Of 14 crystals of space group Imma that contain oxygen, which reaches a lattice parameter a of 6.06 Å, within 0.02 Å? Calculations with PBE+U in VASP 6.6.1 answer this, one candidate at a time.

The candidates and their known mean atomic mass are as follows.

| candidate | mean atomic mass (u) |
|---|---|
| V2Cu2PtO7 | 45 |
| AlCoHgO4 | 50 |
| VGaAgO4 | 42 |
| AlGaFeO4 | 31 |
| Y2NiBiO7 | 51 |
| MgMnPdO4 | 36 |
| HfNiAgO4 | 58 |
| FeCo2O4 | 34 |
| MgGaCoO4 | 31 |
| LiCrSnO4 | 35 |
| ZrMnAgO4 | 45 |
| LiV2O4 | 25 |
| CrFe2O4 | 33 |
| MnGaNiO4 | 35 |

Among crystals of space group Imma that contain oxygen, those with a higher mean atomic mass have mostly had a larger lattice parameter a in earlier results, and the search uses this.

MnGaNiO4 is calculated first and gives 5.93 Å. The value lies below the target, so MgMnPdO4 is chosen for its higher mean atomic mass, 36 u. It yields 6.07 Å. That is close enough to the target, and this crystal is the one looked for.